We look for the strain along [0001] under uniaxial stress at which ZrMoN2 (P-6m2) has a Fermi velocity of 2.539 ×10⁵ m/s (to within 0.010 ×10⁵ m/s), using PBEsol in the unnamed plane-wave code. Runs can be performed at -1.2, 0, +1.2 and +2.4 %, but not at any intermediate setting.

The first calculation, at 0 %, yields 2.598 ×10⁵ m/s. Too high so far. To see which way to move, we add a run at +1.2 %, giving 2.535 ×10⁵ m/s.

This is within the tolerance, so the search ends here after two runs. Between the calculated points, a value of exactly 2.539 ×10⁵ m/s corresponds to about +1.12 %.